Given 11 crystals of space group P-6m2, we look for one whose volume per atom equals 20.42 Å³ within 0.20 Å³, calculating candidates one by one with PBE+D3(BJ) in GPAW.

Known values of the mean atomic mass for the candidates are as follows.

```
candidate  mean atomic mass (u)
TiWSe4                       91
B7SbP8                       28
HfWTeS3                      98
SnC3                         39
AlB3P4                       23
ScNbS4                       44
VWS4                         61
WTeSe                       130
WMoI2N2                      94
AlB5As6                      44
ZrSeS                        67
```

For crystals of space group P-6m2, earlier results indicate that the volume per atom is mostly larger where the mean atomic mass is higher. The choice of candidates follows this trend.

For SnC3, the first candidate, the calculation gives 15.57 Å³.

The result falls short of the target. We therefore choose HfWTeS3, whose mean atomic mass is higher (98 u), and obtain 20.34 Å³.

The search therefore ends with this crystal.